13 crystals of three elements. Looking for a minimum direct gap of 1.56 eV (within 0.20 eV). One calculation per candidate, revPBE in ABINIT 10.8.3. Geometry came from an earlier relaxation with PBE, not with the method used here.

Mean atomic mass is already known for every candidate. Listed below.

| candidate | mean atomic mass (u) |
|---|---|
| TiSiO4 (P-6m2) | 23 |
| BPO4 (I-4) | 18 |
| Mg3Zn2O5 (R-3m) | 28 |
| MgCO3 (R-3c) | 17 |
| MgZnO2 (R-3m) | 30 |
| CaCuF3 (P2/m) | 32 |
| CaMg2Sb2 (P-3m1) | 66 |
| Sc3GaN4 (Pm) | 33 |
| TaAlO4 (I4_1md) | 45 |
| HfTiO4 (P-4m2) | 48 |
| InAlN2 (P3m1) | 42 |
| LiIO4 (I4_1/a) | 33 |
| HfPbO3 (cubic perovskite) | 87 |

Earlier results on crystals of three elements: as the mean atomic mass rises, the minimum direct gap mostly falls. A higher mean atomic mass usually means a smaller minimum direct gap. This guides which candidate to try.

Began with TaAlO4, which gives 2.74 eV. The value is too high. With a higher mean atomic mass of 66 u, CaMg2Sb2 is next and gives 1.46 eV. This is the one. We stop here.